This section searches for the share of Zn replaced by Mg that gives Zn2SeS (P-4m2) a density of 4.1 g/cm³, with a tolerance of 0.1 g/cm³. All runs use PBEsol, as implemented in GPAW 26.7.0. Calculations are available only at 0, 25, 50, 75 and 100 %.

The search begins at 50 %, with a result of 3.7 g/cm³. This lies below the target, and the direction is not yet known. The second run, at 100 %, gives 2.7 g/cm³. A linear estimate from the last two runs places the target near 30 %. The closest setting that can be run is 25 %, and it gives 4.3 g/cm³. Between the adjacent settings 25 % and 50 % the result crosses 4.1 g/cm³, but neither run is within the tolerance. Of the two, 25 % comes closest with 4.3 g/cm³. Interpolating linearly, the target would be reached near 33 %.